### Choosing a crystal with a set mean nearest-neighbour distance from a group of crystals that contain tin

The task was to find which of 15 crystals that contain tin had a mean nearest-neighbour distance of 2.5385 Å, within 0.0300 Å. The mean nearest-neighbour distance was calculated with optB88-vdW in CP2K 2026.2 for one candidate at a time. The known mean atomic mass of the candidates is listed in the next table.

```
candidate       structure  mean atomic mass (u)
SnC           zinc blende                  65.4
SnBiSbS4            I-4m2                  82.5
Ge2Sn2TeSe2S           Pm                  87.5
Pt3SnSe8             C2/m                 111.3
SnPbSe2              R-3m                 121.0
ReSnSe4             P-6m2                 103.5
SiSn3                 R3m                  96.1
Sc3SnB              Pm-3m                  52.9
Zr2WSnS8             P3m1                  61.8
SnPSe3               C2/m                  77.3
SnS2                 R-3m                  60.9
MoSnS4                 Cm                  57.1
GeSnTeSe              R3m                  99.5
SrSnO3             I4/mcm                  50.9
Ba2SnO4            I4/mmm                  65.3
```

Since earlier results for crystals that contain tin mostly paired a higher mean atomic mass with a larger mean nearest-neighbour distance, this was used to decide which candidate to try.

The first calculation was for SnS2, and the result was 2.6272 Å.

The value was too high. The next candidate therefore had a lower mean atomic mass: Sc3SnB, with 52.9 u, which gave 2.5171 Å.

This matched the target of 2.5385 Å, and the search was stopped.